The aim is the pressure giving W3MoTe8 (Pm) a lattice parameter a of 6.2750 Å, within 0.0010 Å, found by PBE+D3(BJ) calculations in VASP 6.6.1. Values exist only at 0, 0.5, 1, 1.5 and 2 GPa, with no intermediate settings.

Initially, at 0 GPa, the value is 6.2814 Å.

The result is too high, and because pressure usually shortens the lattice parameters, the correction points toward 1 GPa. The run there gives 6.2674 Å.

A linear estimate places the target at about 0.46 GPa. The run at the nearest setting, 0.5 GPa, yields 6.2743 Å.

The target of 6.2750 Å is thus met within the tolerance.